**Share of Hg replaced by Cd and the volume per atom of CaHg (CsCl type)**

For CaHg (CsCl type), the share of Hg replaced by Cd is sought at which the volume per atom equals 24.67 Å³, with a tolerance of 0.03 Å³. The values are obtained from calculations with LDA in GPAW. The set of permitted settings comprises 0, 33.3, 66.7 and 100 % and nothing beyond these.

The search begins at 33.3 %, where the result is 24.84 Å³.

The value exceeds the target, but one run gives no indication of the direction to take. A second run at 0 % gives 24.67 Å³. The result is therefore close enough to the target of 24.67 Å³, and the search ends after two runs.